We look among 9 crystals of space group I-42d for a density of 2.350 g/cm³, within 0.200 g/cm³. The density is computed for a single candidate at a time, using PBEsol in the unnamed code. For each candidate, the table shows its known mean atomic mass.

| candidate | mean atomic mass (u) |
|---|---|
| ScAlN2 | 25 |
| LiBS2 | 20 |
| In2GeTe | 107 |
| NaPN2 | 20 |
| Tl2GeTe | 152 |
| Ga2GeTe | 85 |
| YCuTe2 | 102 |
| GaCuTe2 | 97 |
| Hg2TeSe | 152 |

Earlier results for crystals of space group I-42d show a pattern. Those with a higher mean atomic mass mostly have a higher density. This guides the choice of the next candidate. The first candidate is Tl2GeTe. Its density comes out at 7.324 g/cm³. To bring the value down, we need a lower mean atomic mass. LiBS2 has 20 u and gives 2.349 g/cm³. This crystal is the one that was sought, and the search stops.